## PtAs (NiAs type): finding the right share of As replaced by Ge for a target lattice parameter a

At which share of As replaced by Ge does the lattice parameter a of PtAs (NiAs type) come to 3.861 Å, give or take 0.001 Å? We answer this with PET-OMAD-S runs in UPET 0.3.1. The available settings are limited to 0, 6.25, 12.5 and 25 %, and the answer must be sought among these.

We started at 12.5 % and got 3.857 Å. Too low so far. To see which direction helps, a second run at 25 %: 3.847 Å. The linear estimate says about 7.5 %. We ran the nearest available setting, 6.25 %, and got 3.859 Å. Right direction, not far enough yet. Next is 0 %: 3.861 Å. This falls within the tolerance of the target, and the search ends after four runs.

The table below collects the runs above, oldest first.

```
share replaced (%),a (Å)
12.5,3.857
25,3.847
6.25,3.859
0,3.861
```